Using r2SCAN in the unnamed plane-wave code, I calculate the density of states near the Fermi level of 11 crystals of space group R-3m that contain ruthenium one at a time until one reaches 0.827 states/eV per atom within 0.030 states/eV per atom. The volume per atom of each candidate is known from earlier calculations and is listed below.

| candidate | volume per atom (Å³) |
|---|---|
| NiRu | 12.2 |
| AgRu | 15.2 |
| TiNbAl2Ru4 | 14.2 |
| RhRu | 13.6 |
| Nb3Ru2N5 | 10.3 |
| V2Ir3Ru3 | 13.6 |
| Al2RuB6 | 8.5 |
| Ru | 13.5 |
| Al2Cu3Ru3 | 12.8 |
| IrRu | 13.9 |
| Pt3Ru2 | 14.6 |

The choice follows what earlier results show for crystals of space group R-3m that contain ruthenium, namely that the density of states near the Fermi level tends to rise with the volume per atom. My first run is for Al2Cu3Ru3, and the result is 0.666 states/eV per atom. Since this falls short, the next candidate should have a larger volume per atom. I choose IrRu, at 13.9 Å³, and get 0.875 states/eV per atom. Above the target. A crystal with a smaller volume per atom comes next, RhRu with 13.6 Å³, giving 0.976 states/eV per atom. The rule of thumb fails for RhRu: its result is further from the target. So the volume per atom does not settle it, and I keep searching. Next is Ru, whose volume per atom of 13.5 Å³ is smaller. Its result is 0.837 states/eV per atom. Ru meets the target with 0.837 states/eV per atom, after four runs.